# Worked exercise: setting the lattice parameter a of NiGe (Pnma) through the share of Ni replaced by Pd

We wanted to find the share of Ni replaced by Pd at which the lattice parameter a of NiGe (Pnma) came to 5.791 Å, within 0.020 Å, and answered this with MACE-MPA-0 calculations in MACE. The available settings were 0, 25, 50, 75 and 100 %, and no calculations were made between or beyond them.

The search started with a run at 50 %, which gave 5.574 Å. Too low, but one run alone did not reveal which way to move. A run at 75 % followed and gave 5.687 Å. Treating the last two results as lying on a straight line gave an estimate of about 98 %, so the next run was made at 100 %, yielding 5.792 Å. The result was close enough to 5.791 Å, within the tolerance, and the search stopped here.